The aim is to find the biaxial strain in the (0001) plane at which the maximum zone-centre phonon frequency without LO shift of Mg2ZnCdO4 (P3m1) reaches 618.97 cm⁻¹, within 2.00 cm⁻¹. Calculations with PBEsol in the unnamed code are used to answer this. The choice is limited to -1.2, 0, +1.2 and +2.4 %, because runs were possible only at these settings.

At 0 %, the first calculation gives 604.95 cm⁻¹. This lies below the target. To find out which way to go, a second run is made at +2.4 %, and it gives 580.10 cm⁻¹. A linear estimate based on the last two runs points to about −1.4 %. We therefore run at −1.2 %, the closest available setting, and obtain 618.08 cm⁻¹. This is within the tolerance, so the search ended after three runs.

The following table gives every run from this section in the order of calculation.

| strain (%) | max. phonon at Γ, no LO shift (cm⁻¹) |
|---|---|
| 0 | 604.95 |
| 2.4 | 580.10 |
| −1.2 | 618.08 |